At which share of Al replaced by In does the mean nearest-neighbour distance of AlP (zinc blende) reach 2.44 Å, within 0.01 Å? Calculations with PBE in Quantum ESPRESSO 7.5 answer this. Calculations can be done at 0, 25, 50, 75 and 100 % and at no other setting.

The first run, at 0 %, gives 2.38 Å.
A value that is too low at the outermost setting leaves a single direction open. The search therefore continues with 50 % and obtains 2.44 Å.
This agrees with 2.44 Å to within the tolerance, and the search is complete.